Which of these 15 crystals that contain magnesium has a bulk modulus of 137.76 GPa, within 5.00 GPa? We calculate the bulk modulus one candidate at a time with PBEsol in SIESTA 5.4.2.

Here is the mean nearest-neighbour distance of each candidate, as found in earlier calculations.

| candidate | structure | mean nearest-neighbour distance (Å) |
|---|---|---|
| Mg2AlAgTe4 | I-42m | 2.698 |
| Mg3Bi2 | P-3m1 | 2.981 |
| Ba2Mg | I4/mcm | 3.652 |
| MgCdGe | half-Heusler | 2.772 |
| Mg3ZnS4 | Pm-3m | 2.583 |
| MgCd3O4 | Pm-3m | 2.315 |
| Mg3Hg2Te5 | I-4m2 | 2.819 |
| Mg2ZnCdO4 | P4/mmm | 2.205 |
| MgO | zinc blende | 1.997 |
| Mg3CuO4 | Pm-3m | 2.111 |
| Mg2Cd3TeS4 | I-4m2 | 2.527 |
| MgAuSn | half-Heusler | 2.796 |
| Li3Mg | Fm-3m | 2.961 |
| MgHgTeSe | R3m | 2.688 |
| CaMgCuS3 | P-62m | 2.382 |

Among crystals that contain magnesium, a larger mean nearest-neighbour distance has mostly gone with a lower bulk modulus in earlier results. That guides which candidate we try.

1. The first calculation, for MgAuSn, gives a bulk modulus of 75.02 GPa.
2. Below the target, so a smaller mean nearest-neighbour distance is next: Mg2ZnCdO4 with 2.205 Å. Result: 155.18 GPa.
3. From the last two results, a straight line gives a mean nearest-neighbour distance of about 2.333 Å. Closest among the rest is MgCd3O4 at 2.315 Å, which gives 141.26 GPa.

That is close enough to 137.76 GPa. This crystal is the answer, and the search took three runs.